Selecting a crystal with a set volume per atom from crystals of three elements

Among 10 crystals of three elements, the workflow seeks one with a volume per atom within 0.400 Å³ of 21.793 Å³, calculating the volume per atom with PBE in VASP for one candidate at a time. Each candidate is listed with its known mean atomic mass:

\begin{tabular}{lrr}
\hline
candidate & structure & mean atomic mass (u) \\
\hline
LaGaNi & P2\_1/c & 89 \\
GdY2Fe9 & R3m & 70 \\
LaMn2Rh & Ama2 & 88 \\
Mn2TeSe & P-6m2 & 79 \\
TbMn4Al8 & I4/mmm & 46 \\
Na2RuO3 & C2/m & 33 \\
TaNb2Fe9 & P6\_3mc & 72 \\
Li8Se3O & Pm-3m & 26 \\
Hg5Te3Se2 & R3m & 154 \\
MnPbS2 & C2/m & 82 \\
\hline
\end{tabular}

The choice is guided by earlier results for crystals of three elements: a higher mean atomic mass there mostly comes with a larger volume per atom.

Starting with Mn2TeSe, the result is 21.278 Å³.

Since the value is too low, the next candidate is MnPbS2, whose mean atomic mass is higher (82 u). Result: 21.690 Å³.

With this crystal the target 21.793 Å³ is met, and the search ends after two runs.